**Finding a target elastic constant C11 among crystals with the zinc-blende structure**

To find, among 13 crystals with the zinc-blende structure, the one with an elastic constant C11 of 106.15 GPa, within 6.00 GPa, I calculated the candidates one by one using PET-MAD-S 1.6+D3(BJ) in UPET 0.3.1.

For each candidate, the mean nearest-neighbour distance is known from earlier calculations. Here they are:

```
candidate  mean nearest-neighbour distance (Å)
ZnSe                                      2.44
GaSb                                      2.64
CdSe                                      2.64
SnC                                       2.18
ZnTe                                      2.63
ZnO                                       1.96
HgTe                                      2.83
GaP                                       2.35
CdTe                                      2.82
AlSb                                      2.66
GeC                                       1.97
AlP                                       2.36
InP                                       2.54
```

Since earlier results for crystals with the zinc-blende structure show that a larger mean nearest-neighbour distance mostly comes with a lower elastic constant C11, I let this guide the choice.

1. I started with HgTe, whose elastic constant C11 came out at 45.33 GPa.
2. That is too low, so next I took a crystal with a smaller mean nearest-neighbour distance: ZnTe, whose mean nearest-neighbour distance is 2.63 Å. It gave 70.84 GPa.
3. From a straight line through the last two results I estimated a mean nearest-neighbour distance of about 2.35 Å, and GaP, at 2.35 Å, was the closest one still untried. Its result was 126.01 GPa.
4. A straight line through the last two results puts the target at a mean nearest-neighbour distance of about 2.45 Å. Of the crystals left, ZnSe comes nearest, at 2.44 Å, and it gave 89.06 GPa.
5. The last two results, joined by a straight line, point to a mean nearest-neighbour distance of about 2.40 Å. Among the remaining crystals AlP is closest, with 2.36 Å, and it gave 124.68 GPa.

After five runs, the search has come up empty. Going by the results so far and the rule we used to pick candidates, the crystal we want should have a mean nearest-neighbour distance between 2.36 Å and 2.44 Å, but none of the untried candidates falls in that range. The closest we got was ZnSe's, at 89.06 GPa.